Our question concerns BaAgRhAs2 (I-4m2): what biaxial strain in the (001) plane brings its in-plane stress to 2.0 GPa, give or take 0.2 GPa? To find out, we run PBE calculations in VASP. Keep in mind that runs are available only at -3, -1.5, +1.5 and +3 %, so the answer has to be one of these values.

A first run at +1.5 % gives a value of 0.7 GPa.

Since the value is too low and more stretching needs more tensile stress, there is no need to test settings on the other side. The next run, at +3 %, produces 1.9 GPa.

This lies within the tolerance of the target, so the search ends here.